## Finding the biaxial strain in the (001) plane that gives CaClF (P4/nmm) a target volume per atom

This workflow looks for the biaxial strain in the (001) plane that brings the volume per atom of CaClF (P4/nmm) to 16.97 Å³, with a tolerance of 0.04 Å³. The calculations use PBEsol in VASP 6.6.1. Calculations are possible at -3, -1.5, 0, +1.5 and +3 %. Settings in between these values are not covered.

At 0 %, the first calculation gives 16.69 Å³. The current result is too low. Since stretching a crystal usually gives it more volume, the next setting is chosen on the side that corrects this, which is +3 %. It gives 17.09 Å³.

From the last two runs, a linear estimate puts the target at about +2.1 %. The run is made at +1.5 %, the nearest available setting, and gives 16.88 Å³. No available setting meets the tolerance. The neighbouring settings +1.5 % and +3 % give results on either side of 16.97 Å³, and of the two, +1.5 % comes closest with 16.88 Å³. Interpolating linearly between them places the target near +2.1 %.